Using LDA in CP2K 2026.2, runs at several settings of biaxial strain in the (100) plane are made until the maximum zone-centre phonon frequency without LO shift of TiAl (P4/mmm) lies within 2 cm⁻¹ of 302 cm⁻¹. Only the following settings are available: -2.4, -1.2, 0, +1.2 and +2.4 %.

Starting at 0 %, the result is 318 cm⁻¹.

Too high so far. A second run at -1.2 %, needed to see the direction, gives 330 cm⁻¹.

Next comes +1.2 %, the available setting nearest to +1.6 %, where a straight line through the last two runs reaches the target. It gives 307 cm⁻¹.

Not far enough yet, so the search continues past the last setting to +2.4 %, with 295 cm⁻¹.

The target of 302 cm⁻¹ lies between the results for +1.2 % and +2.4 %, which are neighbouring settings, but neither result is within the tolerance. The closest is +1.2 %, with 307 cm⁻¹. A straight line between the two results reaches the target at about +1.7 %.

For reference, here are all the runs in the sequence in which they were made.

```
strain (%),"max. phonon at Γ, no LO shift (cm⁻¹)"
0,318
-1.2,330
1.2,307
2.4,295
```